The shear modulus of crystals that contain carbon compared with a target value

The task is to find, among 12 crystals that contain carbon, one with a shear modulus of 33.5 GPa, to within 6.0 GPa. Each candidate is calculated separately with PET-OMat-S in UPET. Values of the formation energy for all candidates, known from earlier calculations, are given here.

| candidate | structure | formation energy (eV/atom) |
|---|---|---|
| ZrVC2 | P-6m2 | -0.337 |
| TiTaWC3 | I4mm | -0.489 |
| SiGe3Pb4C8 | I-4m2 | 0.947 |
| HfVWC3 | P3m1 | -0.436 |
| Ta5WC6 | C2/m | -0.488 |
| Hf4Ti3C3N4 | I4mm | -1.427 |
| Ti2Ta2CN | Cmmm | -0.839 |
| Si3Ge2Sn2PbC4 | P1 | 0.619 |
| Ti4TaC5 | R-3m | -0.854 |
| NbAlSiC | P-3m1 | -0.003 |
| HfTaNbC3 | Imm2 | -0.749 |
| TaSi5C6 | P31m | -0.079 |

To choose among the candidates, we use what earlier results for crystals that contain carbon show: a higher formation energy mostly comes with a lower shear modulus. The first candidate is Ti4TaC5, with a shear modulus of 175.8 GPa. The value is too high. A higher formation energy should help, so Si3Ge2Sn2PbC4 (0.619 eV/atom) is next. Its result is 37.4 GPa. This is close enough to 33.5 GPa, so this crystal is the answer to the search.